The question here is which pressure brings the volume per atom of K4Cd2CS2 (P4/mmm) to 26.0 Å³, within 0.1 Å³. I ran PBE in the unnamed plane-wave code to find it. The available runs cover 0, 0.5, 1, 1.5 and 2 GPa and nothing in between.

The first run, at 0 GPa, gives 28.0 Å³. At this point the value was too high, and it is known that pressure lowers the volume per atom. Following that, I tried 0.5 GPa, which gave 27.3 Å³.

Drawing a straight line through the last two results puts the target at about 1.43 GPa. At 1.5 GPa, the nearest setting I can use, the result is 26.0 Å³. That is close enough, so no further runs were needed.